Setting the mean nearest-neighbour distance of In4SbAs3 (Cm) by adjusting the biaxial strain in the (001) plane

The aim is to find the biaxial strain in the (001) plane giving In4SbAs3 (Cm) a mean nearest-neighbour distance of 2.6534 Å, accurate to 0.0010 Å. Each run is an LDA calculation in SIESTA. The set of possible runs is fixed: -1, 0, +1 and +2 %.

The first run, at 0 %, gives 2.6460 Å.

The current value is too low. It is known that stretching a crystal usually moves its atoms apart, so +2 % is the sensible next step. The run at +2 % gives 2.6595 Å.

A linear estimate from the last two runs gives about +1.1 %. The nearest setting we can use is +1 %, and it yields 2.6536 Å.

That is within the tolerance, and the search is complete.

Here is the full list of runs from this section, in the order they were run.

```
strain (%)	mean nearest-neighbour distance (Å)
0	2.6460
2	2.6595
1	2.6536
```